### Finding the biaxial strain in the (110) plane at which SrHfO3 (P4/mbm) reaches a target density

Target: a density of 7.861 g/cm³ ± 0.030 g/cm³ for SrHfO3 (P4/mbm). Runs with PBE in CP2K 2026.2 vary the biaxial strain in the (110) plane until the target is met. Runs are possible only at -4.5, -3, -1.5 and 0 %.

At 0 %, the first result is 7.504 g/cm³. The current result is too low. It is known that stretching a crystal usually lowers its density. This points to −1.5 %, which gives 7.672 g/cm³. The linear estimate from the last two runs is about −3.2 %. We run at −3 %, the closest available setting, and get 7.842 g/cm³. This lies within the tolerance, so the search ends after three runs.

All runs described above appear here in the order of their execution.

| strain (%) | density (g/cm³) |
|---|---|
| 0 | 7.504 |
| −1.5 | 7.672 |
| −3 | 7.842 |